### Search over pressure for the wanted lattice parameter b of FeCo (Cmmm)

This part of the work searches over pressure for FeCo (Cmmm) until its lattice parameter b matches 3.9411 Å to within 0.0030 Å, using PBEsol calculations in VASP. Runs are only possible at 0, 2, 4, 6 and 8 GPa.

First up is the run at 0 GPa, which gives 3.9802 Å. Our current value is too high, and pressure usually shortens the lattice parameters. That tells us which side to search, so the next setting was 2 GPa, giving 3.9667 Å. A linear estimate from the last two runs points to about 5.8 GPa. The nearest available setting is 6 GPa, and it gives 3.9411 Å. This meets the target of 3.9411 Å within the tolerance, and the search is finished.